This section searches 10 crystals of space group P3m1 for a mean nearest-neighbour distance of 2.727 Å, with a tolerance of 0.005 Å. The mean nearest-neighbour distance is calculated for each candidate in turn, with bond-order in LAMMPS. The mean atomic mass of each candidate is already known and is listed below:

| candidate | mean atomic mass (u) |
|---|---|
| ZnCdTe2 | 108.2 |
| ZnCd5Te6 | 116.1 |
| Cd4TeSe3 | 101.8 |
| Zn2CdTe3 | 104.3 |
| Cd4Te3Se | 113.9 |
| Zn3CdTe4 | 102.4 |
| Cd3Te2Se | 111.9 |
| Cd3TeSe2 | 103.8 |
| ZnCd2Te3 | 112.2 |
| ZnCd7Te8 | 117.1 |

In earlier results for crystals of space group P3m1, mean atomic mass and mean nearest-neighbour distance have mostly risen together, a higher mean atomic mass going with a larger mean nearest-neighbour distance. This helps decide which candidate to try. The calculation for Cd3Te2Se, the first candidate, gives 2.706 Å. The result is below the target. The next candidate, Cd4Te3Se, has a higher mean atomic mass of 113.9 u and gives 2.729 Å. This is the crystal the search was looking for, found after two runs.